The target is a longitudinal speed of sound of 4.90 km/s with a tolerance of 0.10 km/s, among 11 crystals of space group P4/mmm. Calculations use PBE in Quantum ESPRESSO, one candidate at a time.

Known mean nearest-neighbour distances from earlier calculations, one per candidate:

\begin{tabular}{lr}
\hline
candidate & mean nearest-neighbour distance (Å) \\
\hline
LiAgO & 2.1009 \\
BaSrSO & 2.8910 \\
Na2HF & 2.3798 \\
NiIr & 2.6019 \\
Al2RhIr & 2.6013 \\
BaSrSeO & 2.9585 \\
BaSrTeO & 3.0973 \\
MgZnO2 & 2.1444 \\
LaSn2Pb & 3.4453 \\
BaSrF4 & 2.5944 \\
Hf2CN & 2.2978 \\
\hline
\end{tabular}

In earlier results on crystals of space group P4/mmm, the longitudinal speed of sound was mostly lower for those with a larger mean nearest-neighbour distance. This trend guides the choice.

We begin with MgZnO2. Its longitudinal speed of sound comes out as 7.36 km/s. The result lies above the target. A crystal with a larger mean nearest-neighbour distance comes next, BaSrTeO (3.0973 Å), and gives 3.87 km/s. By a linear estimate, the target corresponds to a mean nearest-neighbour distance of about 2.8161 Å. The next candidate is BaSrSO, nearest at 2.8910 Å, which gives 4.72 km/s. To raise the value, the next choice has a smaller mean nearest-neighbour distance: Al2RhIr, with 2.6013 Å, giving 5.65 km/s. The last result is above the target, so NiIr follows, whose mean nearest-neighbour distance of 2.6019 Å is larger. It yields 5.26 km/s. The search ends without a match. Based on the results so far and the rule guiding the search, the wanted crystal should have a mean nearest-neighbour distance between 2.6019 Å and 2.8910 Å, but none of the untried candidates falls in that range. The closest result was that of BaSrSO, at 4.72 km/s.